At which biaxial strain in the (0001) plane does the volume per atom of YAgSn (P6_3mc) reach 23.7 Å³, to within 0.1 Å³? Calculations with PBEsol in VASP 6.6.1 are used to find out. The choice of settings is limited to 0, +1.2, +2.4 and +3.6 %, and no further values can be calculated.

The first run, at 0 %, gives 22.9 Å³. So far the result is too low. Given that stretching a crystal usually gives it more volume, the setting on the side indicated is +1.2 %, and it yields 23.3 Å³.

A linear estimate from the last two runs puts the target at roughly +2.4 %. We therefore run at +2.4 %, the closest available setting, and obtain 23.7 Å³. That is close enough to the target to count, and the search ends here.